For Cd2Hg8TeSeS8 (Pm), the lattice parameter b should come to 4.1733 Å, within 0.0050 Å. Calculations with PBEsol in VASP 6.6.1 determine the share of Hg replaced by Mg needed. Calculations are available only at the following settings: 0, 37.5, 62.5, 75 and 100 %.

At 0 %, the result is 4.2075 Å. Starting at an extreme setting gave a value above the target. The remaining candidates therefore all lie on one side, and 37.5 % is tried next. The result is 4.1757 Å. That falls within the tolerance, which ends the search. It took two runs in total.